# Finding the share of Si replaced by Sb that gives TiSi2 (Cmcm) a set lattice parameter a

At which share of Si replaced by Sb does TiSi2 (Cmcm) reach a lattice parameter a of 3.574 Å, within 0.005 Å? PBEsol calculations in VASP answer this. Only the settings 0, 5, 12.5 and 25 % are available for runs.

The run at 25 % comes out at 3.612 Å. Since the first run, at an end setting, already gave a value that is too high, only one side is left. Next: 5 %, giving 3.538 Å. A straight line through the last two runs reaches the target near 14.7 %. The nearest available setting, 12.5 %, gives 3.573 Å. This is within the tolerance of the target, so the search ends.

Here are the runs in the order they were carried out.

| share replaced (%) | a (Å) |
|---|---|
| 25 | 3.612 |
| 5 | 3.538 |
| 12.5 | 3.573 |